This search looks for the pressure that brings the lattice parameter b of Al2Ru (Fddd) to 7.8550 Å (tolerance 0.0060 Å). Calculations use revTPSS in VASP 6.6.1. The available settings are limited to 0, 2, 4 and 8 GPa, and the answer must be sought among these.

The first run, at 2 GPa, gives 7.9418 Å.

With the value too high and knowing that pressure usually shortens the lattice parameters, we step over to 4 GPa. That run gives 7.9107 Å.

Going by a linear estimate, about 7.6 GPa. The nearest setting is 8 GPa, giving 7.8529 Å.

Close enough to 7.8550 Å, so we're done.